**Setting the biaxial strain in the (001) plane to reach a wanted minimum direct gap for CsI (rock salt)**

Let us find the biaxial strain in the (001) plane at which CsI (rock salt) reaches a minimum direct gap of 3.593 eV, to within 0.010 eV. We try settings one at a time, calculating each with SIESTA 5.4.2 at the PBE+D3(BJ)+SOC level. Keep in mind that results can be obtained for -3, -1.5, 0, +1.5 and +3 % only, so those are the settings we can check.

We start at 0 %. The result is 3.714 eV. The value is above the target, but a single run does not show the direction. A second run at -1.5 % gives 3.762 eV. Drawing a straight line through the last two points, we expect the target near +3.8 %. We run the closest setting, +3 %, and get 3.587 eV. That is within the tolerance of the target, so no further runs are needed.